Which of 9 crystals that contain zinc has a minimum direct gap of 1.9 eV, within 0.1 eV? We calculate the minimum direct gap for one candidate at a time, with LDA in GPAW. We take the structures as relaxed with PBE.

For all candidates the mean atomic mass is known in advance. Here it is:

```
candidate          mean atomic mass (u)
MgZnF4 (I4_1/amd)                    28
ZnBe3TeSe2S (Cm)                     51
MgZnCd2Te4 (Cm)                     103
Zn2GeO3 (P3m1)                       42
Zn2SnO3 (Cmc2_1)                     50
ZnAl2Se4 (I-4)                       62
Zn4B3SbO10 (Cm)                      32
Zn2TeSe (P3m1)                       84
ZnGa2Te4 (I-4)                      102
```

For crystals that contain zinc, earlier results link the two properties: when the mean atomic mass is higher, the minimum direct gap is mostly smaller. We choose candidates with this in mind.

1. The first candidate is MgZnCd2Te4. Its minimum direct gap comes out as 0.8 eV.
2. Below the target. Next comes ZnAl2Se4, with a lower mean atomic mass of 62 u. It gives 1.9 eV.

That matches the target of 1.9 eV, and we stop here after two runs.